### Search over strain along [111] under uniaxial stress for a target uniaxial stress in BN (zinc blende)

Calculations with PBE+D4 in VASP determine at which strain along [111] under uniaxial stress the uniaxial stress of BN (zinc blende) comes to −16.4 GPa within 3.0 GPa. The available settings are limited to -3, -1.5, +1.5 and +3 %.

The first run, at +3 %, gives 26.9 GPa.

So far the result is too high. From physics, more stretching needs more tensile stress. This points to +1.5 %, and the run gives 14.1 GPa.

The last two runs define a straight line that meets the target at about −2.1 %. We therefore calculate at −1.5 %, the nearest option, which gives −15.5 GPa.

This satisfies the tolerance, and the search concludes.